Using MACE-MPA-0 in MACE, we go through 15 crystals that contain tungsten one at a time, looking for a formation energy of −0.4738 eV/atom within 0.0300 eV/atom. Here is the volume per atom for each candidate, taken from earlier calculations.

```json
[
  {"candidate": "TaNbW4 (Cmme)", "volume per atom (Å³)": 16.7},
  {"candidate": "CoW3 (Cu3Au type)", "volume per atom (Å³)": 14.6},
  {"candidate": "Cu5W (R-3c)", "volume per atom (Å³)": 12.6},
  {"candidate": "AlCo2W (P4/mmm)", "volume per atom (Å³)": 12.3},
  {"candidate": "WMoN2 (P3m1)", "volume per atom (Å³)": 11.8},
  {"candidate": "Ti2NiCu3W2 (I4mm)", "volume per atom (Å³)": 14.0},
  {"candidate": "TiWSi2 (P-6m2)", "volume per atom (Å³)": 14.6},
  {"candidate": "TiCo4W (R-3m)", "volume per atom (Å³)": 12.3},
  {"candidate": "VWSi4 (F222)", "volume per atom (Å³)": 13.1},
  {"candidate": "Ru4WMo3 (P-6m2)", "volume per atom (Å³)": 14.9},
  {"candidate": "W3Si5Ge (Fmm2)", "volume per atom (Å³)": 13.8},
  {"candidate": "HfWC2 (P4/mmm)", "volume per atom (Å³)": 11.3},
  {"candidate": "WMo5N6 (C2/m)", "volume per atom (Å³)": 9.9},
  {"candidate": "FeCoW4B4 (C2/m)", "volume per atom (Å³)": 10.4},
  {"candidate": "TaW2N3 (Amm2)", "volume per atom (Å³)": 10.2}
]
```

Earlier results for crystals that contain tungsten show that those with a larger volume per atom mostly have a higher formation energy. We use this to guide the choice. Our first calculation, for Ti2NiCu3W2, gives 0.0113 eV/atom. That is too high, so next we take a crystal with a smaller volume per atom: TaW2N3, whose volume per atom is 10.2 Å³. It gives −0.5272 eV/atom. Drawing a straight line through the two latest results, we expect the target near a volume per atom of 10.6 Å³. We take FeCoW4B4 (10.4 Å³) and get −0.4605 eV/atom. That is within the tolerance, so the search is over.